We want to find the thickness of a film with (100) faces that brings the mean nearest-neighbour distance of Sc2AlIn2N5 (C2/m) to 2.112 Å, within 0.003 Å. The mean nearest-neighbour distance is calculated with PBEsol, using VASP 6.6.1. Calculations can be run only at the following settings: 4.6, 9.1, 13.7 and 18.3 Å.

A first run at 4.6 Å gives 2.077 Å. The starting setting sat at the edge of what is available, and the value it produced is too low. That leaves only settings on one side. Running 13.7 Å next gives 2.134 Å.

Because the target lies between the values found at 4.6 Å and 13.7 Å, the setting 9.1 Å in between is tried. It gives 2.112 Å. The value falls within the tolerance of the target, which completes the search in three runs.